Candidates are 13 crystals with the Heusler structure that contain rhodium. Want lattice parameter a at 6.038 Å, within 0.020 Å. PET-OMat-S in UPET, one at a time.

Mean atomic mass is already known for every candidate. Listed below.

```
candidate  mean atomic mass (u)
FeRh2Sn                   95.09
Mn2CoRh                   67.93
MnRh2Ge                   83.35
CuRh2Sn                   97.02
MnFeRh2                   79.15
Fe2CoRh                   68.38
MnRh2Si                   72.21
LiIn2Rh                   84.87
Al2RhIr                   87.27
NiRh2Sn                   95.81
Al2FeRh                   53.18
MnRh2Sn                   94.87
LiRh2As                   71.92
```

For crystals with the Heusler structure that contain rhodium, a higher mean atomic mass mostly goes with a larger lattice parameter a. That is from earlier results. We use it to pick the next candidate. Run 1 is LiIn2Rh. Its lattice parameter a comes out at 6.526 Å. Too high. Next comes Al2FeRh, whose mean atomic mass is lower at 53.18 u. Its result is 5.871 Å. Linear estimate for mean atomic mass: 61.26 u. Mn2CoRh is closest among those left, with 67.93 u. Value 5.903 Å. Too low a result points to a higher mean atomic mass, and MnFeRh2, at 79.15 u, is calculated next, yielding 6.064 Å. Linear estimate: mean atomic mass near 77.34 u. Nearest remaining candidate is MnRh2Si, at 72.21 u. Got 5.976 Å. End of search. Going by the results and the rule used, the mean atomic mass we want is between 72.21 u and 79.15 u. No candidate left to try is in that window. Nearest so far: MnFeRh2 (6.064 Å).